For AlGa3AsP3 (Cm), the biaxial strain in the (001) plane is sought at which a volume per atom of 21.508 Å³ is obtained, with a tolerance of 0.040 Å³. All runs were carried out with PBE in VASP. The set of settings for which runs are possible is limited to 0, +1, +2 and +3 %.

The initial run is performed at +3 % and gives 22.371 Å³. It is known that stretching a crystal usually gives it more volume. With the value so far too high, +2 % was therefore calculated next, giving 22.087 Å³. The straight line through the two latest values crosses the target at roughly 0.0 %. Accordingly, 0 % is chosen as the nearest available setting, and 21.521 Å³ is obtained. Since the deviation from 21.508 Å³ is within the tolerance, this setting was accepted and the search was terminated after three runs.